**Screening crystals of space group P-3m1 by their density**

We wish to identify which of 10 crystals of space group P-3m1 comes within 0.4 g/cm³ of a density of 7.0 g/cm³. Each candidate is calculated separately in VASP with PBE.

The following table lists the known mean atomic mass of each crystal.

```
candidate  mean atomic mass (u)
Li2Br3                       51
Pb4H                        166
Co2W                        101
W2B2O                        81
SnPb5S6                     112
Si7P                         28
ScAl2N3                      23
Ag3S2                        78
Y2SiF2                       49
Fe2C3                        30
```

For crystals of space group P-3m1, earlier results suggest a simple rule: where the mean atomic mass is higher, the density is mostly higher as well. We let this rule guide the search.

1. The first candidate is Fe2C3, with a calculated density of 6.2 g/cm³.
2. The result lies below the target. We therefore turn to Y2SiF2, which has a higher mean atomic mass of 49 u, and obtain 4.3 g/cm³.
3. The value for Y2SiF2 lies further from the target than before, so the mean atomic mass cannot be the only consideration. We nevertheless continue with the search. Since the value is too low, the next candidate should have a higher mean atomic mass. We take W2B2O (81 u) and find 13.3 g/cm³.
4. The last two results define a straight line, which reaches the target at a mean atomic mass of approximately 59 u. The remaining candidate nearest to this is Li2Br3, with 51 u, and it gives 3.5 g/cm³.
5. A linear estimate from the last two results suggests a mean atomic mass of roughly 62 u. Among those left, Ag3S2 is the nearest, at 78 u. Its result is 6.6 g/cm³.

Since the value lies within the tolerance, this is the crystal we set out to find. In total the search required five runs.